The target is a strain normal to the plane of -1.5 % for Zr2HfTi3N6 (Cm), with a tolerance of 0.2 %. The biaxial strain in the (001) plane is varied, and each setting is calculated with MACE-MPA-0 in MACE. Only the values -3, -1.5, +1.5 and +3 % can be sampled in the calculations.

We start at -1.5 %. The result is 1.1 %. The value is too high at this point. We moved to +3 %, since a crystal that is stretched in a plane usually gets thinner across it. The new value is -1.8 %. The runs at -1.5 % and +3 % lie on either side of the target. The next setting, +1.5 %, lies between them and gives -1.0 %. We found no setting that fits. +1.5 % and +3 % are neighbouring settings, and their results bracket the target of -1.5 %. Both fall outside the tolerance. +3 % gives the closest value, -1.8 %. A straight line between the two results meets the target at about +2.4 %.

Below is the full list of runs, in the order in which they were made.

| strain (%) | normal strain (%) |
|---|---|
| -1.5 | 1.1 |
| 3 | -1.8 |
| 1.5 | -1.0 |